For LuF3 (P-3m1), we searched for the strain along [0001] under uniaxial stress that brings the density to 7.005 g/cm³, allowing a deviation of 0.010 g/cm³, using r2SCAN as implemented in GPAW. Runs are available at -3.6, -2.4, -1.2 and 0 % and at no other settings.

At 0 %, the starting point, the result is 6.926 g/cm³.

The value so far is too low. Since stretching a crystal usually lowers its density, the next run moved to -2.4 %, which gave 7.074 g/cm³.

Following a straight line through the two most recent runs, we expect the target around -1.3 %. At -1.2 %, the nearest available setting, we obtain 7.005 g/cm³.

That result lies within the tolerance, and no further runs were needed. The search took three runs in total.